Target: a lattice parameter a of 8.322 Å (tolerance 0.004 Å) for Mg2GeO4 (spinel), to be reached by adjusting the share of Mg replaced by Zn. Method rigid-ion Morse, code LAMMPS 22 Jul 2025. Only the settings 0, 25, 50, 75 and 100 % are available for runs.

At 75 %, the result is 8.276 Å. Too low. To find the direction, a second run follows at 50 %, giving 8.298 Å. The last two results, joined by a straight line, reach the target at about 23 %. At 25 %, the nearest available setting, the result is 8.320 Å. That meets the target of 8.322 Å. Search complete.